Calculations with SevenNet-l3i5 in SevenNet 0.13.0 are made, one candidate after another, to find which of 14 crystals that contain indium reaches a formation energy of −1.941 eV/atom within 0.060 eV/atom.

Earlier calculations provide the mean nearest-neighbour distance for every candidate. These values are given in the following table.

| candidate | structure | mean nearest-neighbour distance (Å) |
|---|---|---|
| Ti3InN | Pm-3m | 2.275 |
| AlInSbN | R3m | 2.170 |
| CaAl2In2 | Imm2 | 2.842 |
| Sc2Hf2InN5 | R-3m | 2.269 |
| In2SnTe | I-42d | 2.890 |
| AlGaIn2As4 | Cm | 2.537 |
| AlInSe3 | P6_3/mmc | 2.587 |
| In2NiPdSn4 | P-3m1 | 2.716 |
| InBiO2 | P6_3/mmc | 2.334 |
| In2Ni6BiSb | Pmm2 | 2.530 |
| In2Pb3O6 | I4/mmm | 2.218 |
| Ga2InP3 | Cmc2_1 | 2.419 |
| ScZn2GaIn2O8 | Pm | 2.021 |
| MgTaInC | P-6m2 | 2.428 |

Within crystals that contain indium, earlier calculations show that a higher formation energy mostly accompanies a larger mean nearest-neighbour distance. Candidates are chosen with this in mind.

The first calculation concerns AlGaIn2As4, and the result is −0.326 eV/atom.

A smaller mean nearest-neighbour distance is called for, as the last value was too high. For ScZn2GaIn2O8, with a mean nearest-neighbour distance of 2.021 Å, the calculation gives −1.910 eV/atom.

This crystal is the one sought, and the search concludes after two runs.